Screening of crystals of two elements by basal-plane phonon-limited resistivity at 300 K

This search looked among 10 crystals of two elements for one with a basal-plane phonon-limited resistivity at 300 K of 95 μΩ cm, within 3 μΩ cm, calculating one candidate after another with r2SCAN in the unnamed plane-wave code. Values of the Drude plasma energy from earlier calculations are given below for all candidates.

| candidate | structure | Drude plasma energy (eV) |
|---|---|---|
| OsB2 | P6_3/mmc | 3.754 |
| NbB2 | I4_1/amd | 8.229 |
| Nb3Cu2 | I4/mmm | 4.974 |
| LiPd | WC type | 6.266 |
| Ti2O | CdI2 type | 3.798 |
| Ta2Ru | I4/mmm | 5.720 |
| NiSb | NiAs type | 6.417 |
| LaGa2 | I4_1/amd | 3.864 |
| RuB2 | P6_3/mmc | 3.669 |
| Ni3Sn | I4/mmm | 5.161 |

The candidates were ordered using earlier results for crystals of two elements: in those, a higher Drude plasma energy mostly meant a lower basal-plane phonon-limited resistivity at 300 K.

First, OsB2 was calculated: 72 μΩ cm. Since the value fell short of the target, RuB2, with its lower Drude plasma energy of 3.669 eV, was taken next, giving 93 μΩ cm. This one fell within the tolerance and was taken as the result of the search for 95 μΩ cm.